We sought the biaxial strain in the (100) plane at which the volume per atom of TaPb2BiO6 (C2/m) reaches 15.217 Å³ to within 0.030 Å³, using rev-vdW-DF2 calculations in CP2K. Runs are available at -3, -2, -1 and 0 % and at no other settings.

An initial calculation at -3 % returned 14.888 Å³. The next setting, -2 %, was selected on physical grounds: the value so far was too low, and stretching a crystal usually gives it more volume. This run gave 15.055 Å³. A straight line through the last two points reaches the target at about -1.0 %. The nearest available setting is -1 %, which gave 15.237 Å³. The search therefore converged at -1 %, with 15.237 Å³, after three runs.